# Looking through crystals of space group C2/m that contain silicon for the right density

Among 13 crystals of space group C2/m that contain silicon, I'm looking for one whose density comes to 8.1 g/cm³, within 0.2 g/cm³. Method: PBEsol in VASP 6.6.1, one candidate per run. Known mean atomic mass for all candidates:

```
candidate   mean atomic mass (u)
Y2Si2O7                       31
ZrSiGe2O8                     33
NbMoSi4                       50
SrHfRu4Si4                    78
La4SiO8                       55
ZrSi2GeO8                     29
HfSi2GeO8                     36
Si5Sn                         43
VW3Si8                        69
NbWSi4                        65
LuYSi2O7                      39
TiSiO4                        23
SiGe2                         58
```

For crystals of space group C2/m that contain silicon, previous results show the density is mostly higher where the mean atomic mass is higher. We use this to pick the next candidate.

1. ZrSiGe2O8 goes first and comes out at 5.6 g/cm³.
2. That's too low, so next is a crystal with a higher mean atomic mass: La4SiO8, at 55 u. It gives 5.7 g/cm³.
3. The result is below the target, so the next candidate should have a higher mean atomic mass. SrHfRu4Si4 has 78 u and comes out at 8.0 g/cm³.

This crystal fits the target of 8.1 g/cm³. The search ends here.